This search covers 11 crystals that contain nitrogen. The target is a density of 9.50 g/cm³, with a tolerance of 0.30 g/cm³, and I calculate the candidates singly with r2SCAN in GPAW.

The candidates are listed below with their known values of mean atomic mass.

| candidate | structure | mean atomic mass (u) |
|---|---|---|
| YAl3N4 | Pmmm | 28 |
| MgCN2 | R-3m | 16 |
| ZrHfMo2N4 | Pmm2 | 65 |
| W2Mo3N5 | P-6m2 | 73 |
| TaNbN2 | C2/m | 75 |
| NaHfCuN2 | P-4m2 | 59 |
| TaMoN2 | P6_3/mmc | 76 |
| InBPN | P3m1 | 43 |
| Hf2Ti2CN3 | Cm | 63 |
| CsN3 | P4/mmm | 44 |
| InCuNF | P3m1 | 53 |

To choose the next candidate, I relied on earlier results for crystals that contain nitrogen: in these, a higher mean atomic mass mostly comes with a higher density.

The first candidate is ZrHfMo2N4, with a density of 9.89 g/cm³. The value is above the target. I therefore chose Hf2Ti2CN3, with its lower mean atomic mass of 63 u, and got 9.71 g/cm³. With this result, I have found the crystal I was looking for, after two runs.